The task is to find which of 13 crystals of space group Cm that contain sulfur has a band gap of 1.7 eV, within 0.1 eV. The band gap is calculated for one candidate at a time with r2SCAN in the unnamed code.

The table below lists the formation energy of every candidate, as known from earlier calculations.

| candidate | formation energy (eV/atom) |
|---|---|
| MgCd4Te4S | -0.70 |
| Mg4Zn2Te3S3 | -1.09 |
| Zn4Cd2TeSe2S3 | -0.77 |
| MgCd2Hg3S6 | -0.66 |
| Co3Ni3Sn4Te2S2 | -0.12 |
| Na3Y3Se5S | -2.03 |
| Cu2HgSnTeSeS2 | -0.31 |
| Cd6SeS5 | -0.81 |
| Cu2HgSiTeSeS2 | -0.35 |
| Sn4TeSe2S5 | -0.42 |
| Mg2ZnHgTeS3 | -1.00 |
| CdCu2PbTeS3 | -0.37 |
| Cu2HgGeTeSeS2 | -0.28 |

In earlier results for crystals of space group Cm that contain sulfur, the band gap has mostly been smaller where the formation energy is higher, so the formation energy serves as a guide for picking candidates.

The search begins with MgCd4Te4S, whose band gap is 1.4 eV.

The result is below the target. We move to a crystal with a lower formation energy, Mg2ZnHgTeS3 at -1.00 eV/atom, and obtain 1.8 eV.

Since this matches 1.7 eV within the tolerance, the search ends with this crystal.